This search looks for a crystal with a mean nearest-neighbour distance of 3.5847 Å, within 0.0300 Å, among 11 crystals of space group R-3m. The mean nearest-neighbour distance is calculated with SevenNet-l3i5 in SevenNet 0.13.0, one candidate at a time. The search uses the known mean atomic mass of each candidate, given below.

<table>
<tr><th>candidate</th><th>mean atomic mass (u)</th></tr>
<tr><td>GdOF</td><td>64</td></tr>
<tr><td>PtTe</td><td>161</td></tr>
<tr><td>ZrNbC2</td><td>52</td></tr>
<tr><td>ZrSiO4</td><td>31</td></tr>
<tr><td>Rb2Pb3Bi</td><td>167</td></tr>
<tr><td>YMn2O4</td><td>38</td></tr>
<tr><td>ZrGeO4</td><td>38</td></tr>
<tr><td>NaFeO2</td><td>28</td></tr>
<tr><td>Sc3AlN4</td><td>27</td></tr>
<tr><td>AgAsSe2</td><td>85</td></tr>
<tr><td>Li4In2SnPb</td><td>73</td></tr>
</table>

Earlier results for crystals of space group R-3m show that those with a higher mean atomic mass mostly have a larger mean nearest-neighbour distance. This guides the choice of candidates.

The search starts with Li4In2SnPb. The result is 2.9527 Å.

The value is too low. Rb2Pb3Bi is calculated next, because its mean atomic mass of 167 u is higher. The result is 3.5938 Å.

This is the crystal the search was looking for. It was found after two runs.